### Screening crystals of space group R3m for a chosen effective electron mass

Among 10 crystals of space group R3m, I searched for one with an effective electron mass within 0.02 mₑ of 0.21 mₑ, calculating the candidates one at a time with GLLB-SC in GPAW 26.7.0. I had relaxed the crystal structures with PBEsol before these calculations.

The following table shows, for every candidate, the minimum direct gap known from earlier calculations.

```
candidate  minimum direct gap (eV)
Hf2SiN4                        1.2
ZrGe2N4                        2.0
LiCNO                          8.2
MgZnTeSe                       2.9
KCNO                           9.0
Al2O3                          7.3
GaAlSb2                        0.7
BeCdSeS                        3.4
ZnCdSeS                        2.3
NaCNO                          8.4
```

I relied on a trend seen in earlier results for crystals of space group R3m: where the minimum direct gap is larger, the effective electron mass is mostly larger as well.

My first calculation was for NaCNO. The result is 0.68 mₑ. Too high, so I looked for a smaller minimum direct gap and took ZrGe2N4 (2.0 eV). The result is 0.17 mₑ. A straight line through the last two results puts the target at a minimum direct gap of about 2.5 eV. Of the remaining candidates, ZnCdSeS comes nearest, at 2.3 eV. It gives 0.14 mₑ. The result for ZnCdSeS moved away from the target, against the rule of thumb, so the minimum direct gap is not all that counts. I continue the search. Since the result is too low, the next candidate has a larger minimum direct gap. I chose BeCdSeS (3.4 eV), which gives 0.22 mₑ. So this is the crystal that the search was meant to find, reached after four runs.